Using VASP 6.6.1 and PBEsol, we look for the strain along [100] under uniaxial stress at which the calculated density of In5Te3S2 (I4/mmm) equals 6.473 g/cm³, allowing a deviation of 0.005 g/cm³. Only -4.5, -3, -1.5 and 0 % are available as settings for the runs, and any answer must be chosen from among them.

The first calculation, at −3 %, yields 6.438 g/cm³. Since the value is too low and stretching a crystal usually lowers its density, there is no need to test settings on the other side. The next run, at −4.5 %, produces 6.475 g/cm³. The result is within the accepted tolerance, so we can stop. Interpolated between the runs, the setting for exactly 6.473 g/cm³ comes out at around −4.42 %.